At which strain along [001] under uniaxial stress does the volume per atom of Ba2TiTaO6 (P4/mmm) reach 13.987 Å³, within 0.010 Å³? Calculations with revPBE in SIESTA 5.4.2 answer this. Runs can be made at 0, +0.8, +1.6 and +2.4 % only.

The first run is made at +2.4 %. The result is 14.056 Å³.

So far the value was too high. The search moved to +0.8 % because stretching a crystal usually gives it more volume. This run gave 13.927 Å³.

The last two runs define a straight line. It meets the target at about +1.54 %. The next run is at +1.6 %, the nearest setting. The result is 13.992 Å³.

The result lies within the tolerance. No further runs were needed.